For GaCuO2 (Pna2_1), the goal is a band gap of 0.20 eV, with a tolerance of 0.01 eV. The setting to vary is the thickness of a film with (100) faces, and each run is a PBEsol calculation in VASP 6.6.1. The available runs cover 5.3, 8, 10.7 and 13.3 Å and nothing in between.

The search opens at 10.7 Å, where the result is 0.24 eV.

The value is above the target. One point gives no direction, so we try 13.3 Å next and get 0.20 eV. This result falls inside the tolerance, and the search stops here.